Take Al4CuRh (Cmmm). We change its pressure until the density is 4.56 g/cm³, within 0.03 g/cm³. The calculations are vdW-DF-C09, done in SIESTA. There are runs at 0, 5, 10 and 15 GPa. Those are the only settings we can use.

At 10 GPa, the first run gives 4.92 g/cm³.

Right now we are too high. From physics, pressure raises the density. So the next run should use 5 GPa. That run gives 4.75 g/cm³.

Draw a straight line through the last two runs. It hits the target at about -0.6 GPa. The nearest setting we can use is 0 GPa, and it gives 4.55 g/cm³.

This is close enough to 4.56 g/cm³. We are done, after three runs.